## Locating a wanted formation energy among crystals that contain sodium

The formation energy of 8 crystals that contain sodium is calculated one by one with PBE in CP2K 2026.2 until one comes within 0.0500 eV/atom of -0.7448 eV/atom. Earlier calculations give the following volume per atom for each of the candidates.

```
candidate    structure  volume per atom (Å³)
KNaPt4Se3S3         Cm                24.303
KNaTa2O6        P4/mmm                12.602
NaCuH2O2         P-4m2                10.283
Na2Li2SeO         R-3m                18.204
NaLi3O2          Pn-3m                10.420
NaLiH2          P4/mmm                11.508
KNaPb7            P3m1                36.384
NaAgS           I4/mmm                29.045
```

In earlier results for crystals that contain sodium, a higher formation energy is mostly found together with a larger volume per atom. This helps in picking the next candidate.

The first candidate is KNaPb7, and its formation energy comes out as -0.0638 eV/atom.

With the value too high, a candidate with a smaller volume per atom follows. NaAgS, whose volume per atom is 29.045 Å³, gives -0.6171 eV/atom.

According to a straight line through the last two results, a volume per atom of about 27.351 Å³ should meet the target. The closest of the remaining crystals is KNaPt4Se3S3, with 24.303 Å³, which gives -0.6320 eV/atom.

The result is too high. Turning to a smaller volume per atom, the next candidate is Na2Li2SeO (18.204 Å³), which gives -1.0425 eV/atom.

Taken together, the results so far and the rule that guided the search place the volume per atom of the wanted crystal between 18.204 Å³ and 24.303 Å³. None of the candidates still untried falls within that interval, so the search ends here after four runs. The closest result was that of KNaPt4Se3S3, at -0.6320 eV/atom.